Which of 13 crystals that contain cobalt has a net spin moment per atom of 0.323 μB, within 0.030 μB? The net spin moment per atom is calculated with PBEsol in VASP, one candidate at a time. In the following table, the density of states near the Fermi level known from earlier calculations is shown for each candidate.

| candidate | structure | DOS within 0.2 eV of the Fermi level (states/eV per atom) |
|---|---|---|
| CoAg2Sn | Pm | 0.79 |
| CoRu | Pmm2 | 1.30 |
| LaCoPtSi2 | I-4m2 | 0.57 |
| TiCo | P-3m1 | 1.36 |
| CoNiCu2 | Cm | 0.93 |
| FeCo2NiB4 | Amm2 | 0.37 |
| Co7Ir | Fmmm | 1.43 |
| CoCuAg2 | P4mm | 0.87 |
| AlCoNi | half-Heusler | 1.67 |
| CdCo | WC type | 1.29 |
| FeCoB | Fmmm | 0.83 |
| CoRh | P2/m | 1.51 |
| CoAg2 | I4/mmm | 1.06 |

Earlier results for crystals that contain cobalt show that a higher density of states near the Fermi level mostly goes with a larger net spin moment per atom. This is used to guide the choice of candidates.

1. The first crystal calculated is FeCo2NiB4, with a net spin moment per atom of 0.043 μB.
2. As the value lies below the target, LaCoPtSi2 is selected, having a higher density of states near the Fermi level of 0.57 states/eV per atom. It gives 0.203 μB.
3. A straight line through the last two results puts the target at a density of states near the Fermi level of about 0.72 states/eV per atom. Of the remaining candidates, CoAg2Sn comes nearest (0.79 states/eV per atom) and gives 0.339 μB.

The target, 0.323 μB, is met by this crystal, which is therefore the one sought.